Locating a crystal of specified density of states near the Fermi level among single layers that contain tellurium

The task is to find, among 10 single layers that contain tellurium, one with a density of states near the Fermi level of 0.40 states/eV per atom to within 0.02 states/eV per atom. Candidates are calculated one by one with r2SCAN+D3(BJ) in GPAW.

The table below lists the mean nearest-neighbour distance for each candidate, taken from earlier calculations.

```json
[
  {"candidate": "As2TeC2", "mean nearest-neighbour distance (Å)": 2.08},
  {"candidate": "WMoTe4", "mean nearest-neighbour distance (Å)": 2.73},
  {"candidate": "PdPtTeS", "mean nearest-neighbour distance (Å)": 2.46},
  {"candidate": "CuTe", "mean nearest-neighbour distance (Å)": 2.58},
  {"candidate": "SnTeS", "mean nearest-neighbour distance (Å)": 2.72},
  {"candidate": "NbWTe2S2", "mean nearest-neighbour distance (Å)": 2.52},
  {"candidate": "HfTiTe2Se2", "mean nearest-neighbour distance (Å)": 2.66},
  {"candidate": "Ti2PTe2", "mean nearest-neighbour distance (Å)": 2.59},
  {"candidate": "GeTeSe", "mean nearest-neighbour distance (Å)": 2.64},
  {"candidate": "HfTe2", "mean nearest-neighbour distance (Å)": 2.88}
]
```

For single layers that contain tellurium, earlier calculations indicate that the density of states near the Fermi level is mostly lower where the mean nearest-neighbour distance is larger. The selection of candidates follows this trend. For HfTiTe2Se2, the first candidate, the density of states near the Fermi level comes out at 0.28 states/eV per atom. With the result below the target, NbWTe2S2 follows, having a mean nearest-neighbour distance of 2.52 Å, which is smaller. Its result is 0.58 states/eV per atom. From the last two results, a linear estimate suggests a mean nearest-neighbour distance of about 2.60 Å. The remaining candidate nearest to this is Ti2PTe2 (2.59 Å), giving 0.40 states/eV per atom. As the value meets the target of 0.40 states/eV per atom within the tolerance, the search ends with this crystal.